Which of 8 crystals of space group R3m has a maximum zone-centre phonon frequency without LO shift of 689.64 cm⁻¹, to within 10.00 cm⁻¹? To answer this, the maximum zone-centre phonon frequency without LO shift is calculated for one candidate at a time, with SevenNet-l3i5 in SevenNet. The table below gives the mean atomic mass of each candidate, which is known in advance.

| candidate | mean atomic mass (u) |
|---|---|
| AlInP2 | 50.9 |
| AlInBi2 | 139.9 |
| Al2Ga3As4P | 59.4 |
| YAlGa2N4 | 38.9 |
| ZnAl2Ga2Pt | 75.6 |
| InNiAg2Au | 117.2 |
| TaNbW5Mo | 161.1 |
| ZrTaSiC | 78.1 |

Within crystals of space group R3m, earlier calculations suggest that a higher mean atomic mass usually comes with a lower maximum zone-centre phonon frequency without LO shift. That tendency guides which candidate is tried next. The search begins with ZrTaSiC, for which the calculation gives 552.74 cm⁻¹. The result is below the target. We therefore move to a lower mean atomic mass and take YAlGa2N4 (38.9 u), which gives 686.70 cm⁻¹. This crystal is therefore the one we were looking for, and no further candidates need checking.